### Screening films with (100) faces by ionisation energy: a guide for beginners

In this example we have 9 films with (100) faces and want to find one whose ionisation energy is 6.7 eV, within 0.1 eV. The ionisation energy is calculated for one candidate at a time, using PBEsol+D3 in SIESTA. It is important to know that the atomic positions and cell shapes came from an earlier relaxation with PBEsol. For each candidate we also know the band gap from previous calculations. These values are collected in the following table.

```
candidate        crystal structure    film  band gap (eV)
Ga2AsP(100)                  P-4m2   9.8 Å          0.752
NaLiAl2Se4(100)             C222_1   9.1 Å          1.190
Mg2HgTe2Se(100)               Imm2   6.7 Å          1.839
AlB2N3(100)                  I-4m2   8.1 Å          1.476
ZnCd2SeS2(100)               I-4m2   8.1 Å          1.742
CaCdF4(100)                   C2/m  18.7 Å          4.351
Cd5Te3Se2(100)               I-4m2   6.7 Å          1.405
CuBiS2(100)                   Pnma  15.4 Å          0.267
MgZn4S5(100)                   I-4  17.1 Å          1.660
```

We can let earlier results guide the search. Among films with (100) faces, those with a larger band gap have mostly also shown a higher ionisation energy. We begin with CuBiS2(100), whose ionisation energy comes out as 4.5 eV. That falls short of the target, so we move to a larger band gap and calculate CaCdF4(100) (4.351 eV). The result is 7.9 eV. This is too high, so we next try a crystal with a smaller band gap: Mg2HgTe2Se(100), whose band gap is 1.839 eV. It gives 5.4 eV. At this point the search has come to an end without a match. Judging from the results so far and the rule that guided the search, the crystal we are looking for should have a band gap between 1.839 eV and 4.351 eV. However, none of the candidates we have not yet tried falls in that range, so there is nothing left to test. The closest result we obtained was that of CaCdF4(100), at 7.9 eV, after three runs in total.